Among 10 crystals of space group Im-3m, one with a shear modulus of 134.9 GPa within 5.0 GPa is sought. PBEsol calculations in VASP 6.6.1, one candidate at a time.

Earlier calculations give the mean nearest-neighbour distance of each candidate:

| candidate | mean nearest-neighbour distance (Å) |
|---|---|
| Ca12Si3SnO4 | 2.538 |
| Rb4Br3Cl | 3.493 |
| Sc4Cu3Ru | 2.770 |
| Sc3AlIr4 | 2.718 |
| Al4Ni3Pt | 2.532 |
| RuOs3Si4 | 2.539 |
| Mg3CdAg4 | 2.848 |
| Al4Co3Os | 2.494 |
| Cs3RbBr4 | 3.648 |
| Sc4Cu3Ag | 2.825 |

The search is guided by earlier results for crystals of space group Im-3m: where the mean nearest-neighbour distance is larger, the shear modulus is mostly lower.

Candidate 1 is Cs3RbBr4, with a shear modulus of 9.6 GPa.

Since the target is undershot, the next candidate is Al4Ni3Pt, whose mean nearest-neighbour distance is smaller at 2.532 Å, and it returns 67.9 GPa.

Since the result falls short, the next pick has a smaller mean nearest-neighbour distance: Al4Co3Os at 2.494 Å, yielding 132.7 GPa.

Match found after three runs: this crystal meets 134.9 GPa within tolerance.